At which strain along [1-100] under uniaxial stress does the band gap of Al2GaInO6 (R3) reach 4.46 eV, within 0.01 eV? Calculations with HSE06@PBE in GPAW can answer this. The crystal structures were relaxed beforehand with a different method, PBE. Runs were possible at a fixed set of settings only. These were 0, +1.5, +3 and +4.5 %.

A first calculation at +1.5 % gives 4.55 eV. That is too high. One run does not show which way to go, so we try +4.5 %. It gives 4.36 eV. A linear estimate puts the target at roughly +2.9 %. We try +3 %, the nearest setting, and get 4.46 eV. This is close enough to the target of 4.46 eV. The search stops after three runs.